Our goal: tune the pressure until the entropy at 298 K of BaTiO3 (R3m) comes to 19.5 J/(K·mol of atoms), to within 0.1 J/(K·mol of atoms). Each run is a PBEsol calculation done in VASP 6.6.1. Keep in mind that runs are possible only at 0, 4, 8 and 16 GPa, and at no other setting.

First we try 0 GPa. The result is 21.5 J/(K·mol of atoms). Since the first run sat at one end of the range and its value was already too high, there is only one direction left to go. So we move to 4 GPa, which gives 21.0 J/(K·mol of atoms). From the last two runs, a linear estimate says about 16.0 GPa. We go to 16 GPa, as close as we can get, and the result is 19.4 J/(K·mol of atoms). This result is close enough to the target of 19.5 J/(K·mol of atoms), which ends the search.

The table below lists every run from this section, in the order we ran them.

```
pressure (GPa)  entropy at 298 K (J/(K·mol of atoms))
0                                                21.5
4                                                21.0
16                                               19.4
```